The question taken up next concerns Pt (fcc): which pressure gives it a mean nearest-neighbour distance of 2.7842 Å, to within 0.0020 Å? It is settled by calculations with PBE in SIESTA. Calculations are available at 0, 5, 10 and 15 GPa and at no other settings.

A first calculation is made at 15 GPa and returns 2.7526 Å. So far the result is too low. It is known that pressure usually brings the atoms closer together, and this points the search toward 5 GPa. The value there is 2.7831 Å. Here the result agrees with the target of 2.7842 Å to within the tolerance, and the search closes after two runs.